Here we search for one setting. What biaxial strain in the (001) plane brings the band gap of GaSb (zinc blende) to 0.44 eV? We accept any result within 0.01 eV. The runs use VASP with r2SCAN. Runs are possible at -3.6, -2.4, -1.2 and 0 %, and at no other setting.

Run one, at -2.4 %, gives 0.49 eV. Too high. We need a second point to see which way the value moves. At -1.2 % it is 0.44 eV. This is close enough to the target of 0.44 eV. We stop here.